Among 13 crystals that contain sodium, we want one whose mean nearest-neighbour distance comes to 2.738 Å, within 0.040 Å. The calculations use PBE in Quantum ESPRESSO, one candidate at a time. The mean atomic mass is already known for every candidate. Here it is:

<table>
<tr><th>candidate</th><th>mean atomic mass (u)</th></tr>
<tr><td>NaLaSbI (P4/mmm)</td><td>102.64</td></tr>
<tr><td>Na2AuP (Cmcm)</td><td>68.48</td></tr>
<tr><td>Ba6Na2BiSbO12 (R-3)</td><td>63.30</td></tr>
<tr><td>Na2Hf3Cl8 (R-3m)</td><td>66.54</td></tr>
<tr><td>Na2LaYO4 (C2/m)</td><td>42.22</td></tr>
<tr><td>Na2NbSbO6 (R3)</td><td>35.66</td></tr>
<tr><td>NaCu4SO3 (P3m1)</td><td>39.69</td></tr>
<tr><td>NaTaO3 (R3c)</td><td>50.39</td></tr>
<tr><td>NaLuBiI (P4/mmm)</td><td>133.46</td></tr>
<tr><td>Na4Br3F (Pm-3m)</td><td>43.83</td></tr>
<tr><td>Na5Li2AgO4 (C2/m)</td><td>25.06</td></tr>
<tr><td>Ba2NaReO6 (Fm-3m)</td><td>57.99</td></tr>
<tr><td>NaAs (P4/mmm)</td><td>48.96</td></tr>
</table>

Earlier results for crystals that contain sodium show that those with a higher mean atomic mass mostly have a larger mean nearest-neighbour distance. We use this to guide our choice.

For NaAs, the first one we try, the mean nearest-neighbour distance is 3.001 Å.

We are above the target, which points to a lower mean atomic mass. The next candidate is Na5Li2AgO4, with a mean atomic mass of 25.06 u, and it gives 2.149 Å.

With a straight line through the last two results, the target should be at a mean atomic mass of about 41.58 u. Nearest to that among the rest is Na2LaYO4, at 42.22 u, which gives 2.373 Å.

Since the result is too low, the next candidate should have a higher mean atomic mass. We take Na4Br3F (43.83 u) and get 2.916 Å.

This search ends without finding the crystal we wanted. According to the results so far and the rule we used to choose candidates, its mean atomic mass should lie between 42.22 u and 43.83 u. None of the untried candidates has a mean atomic mass in that range. Over all four runs, the closest result was the one for Na4Br3F, at 2.916 Å.